The aim is to set the biaxial strain in the (100) plane so that Cu2ZnSnSe4 (I-4) reaches a mean nearest-neighbour distance of 2.4303 Å, to within 0.0004 Å. Calculations with r2SCAN+rVV10 in the unnamed plane-wave code are used for this. Calculations can be run at -0.5, 0, +0.5 and +1 %, and at no other setting.

At 0 %, the starting point, the value is 2.4274 Å. So far the value is too low. Since stretching a crystal usually moves its atoms apart, the search moves to +1 %. The result is 2.4332 Å. Fit a straight line to the last two points. It meets the target at about +0.50 %. So the next run is at +0.5 %, the nearest setting, and gives 2.4303 Å. This is within the tolerance, so the search ends.

The following table gathers the runs just described. The order is that in which they were made.

```
strain (%),mean nearest-neighbour distance (Å)
0,2.4274
1,2.4332
0.5,2.4303
```